At what pressure does the volume per atom of Co4Si3Ge (P2_1) reach 10.758 Å³, to within 0.020 Å³? We answer this with calculations using r2SCAN in the unnamed plane-wave code. Runs are available at 0, 2.5, 5, 7.5 and 10 GPa only, so the answer must be sought among these settings.

The first run, at 0 GPa, gives 10.877 Å³. Our value is too high at this stage. Since pressure lowers the volume per atom, the next setting to try is 2.5 GPa, and it gives 10.761 Å³. This is within the tolerance, so the search stops here.